Searching crystals of three elements for a target volume per atom

The search covers 10 crystals of three elements. The goal is a volume per atom of 26.66 Å³ within 0.80 Å³, calculated for each candidate in turn with MACE-MPA-0 in MACE 0.3.16. Here is the known mean atomic mass of each candidate.

| candidate | mean atomic mass (u) |
|---|---|
| ScBN2 (P4/mmm) | 20.9 |
| FeNi2Pd (Pmm2) | 69.9 |
| Ba2ZnBi2 (Ibam) | 151.6 |
| La2Al8Mo (P4/mmm) | 53.6 |
| Mg3ZnS4 (P3m1) | 33.3 |
| BaLiP (P-62m) | 58.4 |
| WMo7N8 (P3m1) | 60.5 |
| Zn5CdS6 (P3m1) | 52.6 |
| Cu2P2O7 (C2/m) | 27.4 |
| InCuTe2 (R3m) | 108.4 |

For crystals of three elements, previous calculations show that mean atomic mass and volume per atom mostly rise together. A higher mean atomic mass thus points to a larger volume per atom, and we choose accordingly.

First you compute WMo7N8 and get 9.94 Å³.

The value is too low. Next is Ba2ZnBi2, whose mean atomic mass of 151.6 u is higher, and the result is 38.59 Å³.

A straight line through the two latest results reaches the target at a mean atomic mass of about 113.7 u. The best match left is InCuTe2 (108.4 u), and it yields 31.17 Å³.

From a linear estimate, the target sits at a mean atomic mass of about 82.1 u. FeNi2Pd, with 69.9 u, is the nearest candidate left and gives 12.45 Å³.

The search ends here without a match. The results so far and the rule that guides the search place the mean atomic mass of the wanted crystal between 69.9 u and 108.4 u, but none of the untried candidates lies in that range. The closest result is that of InCuTe2, at 31.17 Å³.